The question is which biaxial strain in the (001) plane brings the mean nearest-neighbour distance of Si11C (Pm) to 2.1945 Å, within 0.0010 Å. Calculations with r2SCAN in GPAW answer it. Runs are possible only at -1, -0.5, 0, +0.5 and +1 %.

At -0.5 %, the first result is 2.1993 Å.

The value so far is too high. It is known that stretching a crystal usually moves its atoms apart. This points to -1 %. The run there gave 2.1942 Å. This is close enough to 2.1945 Å. The search is complete.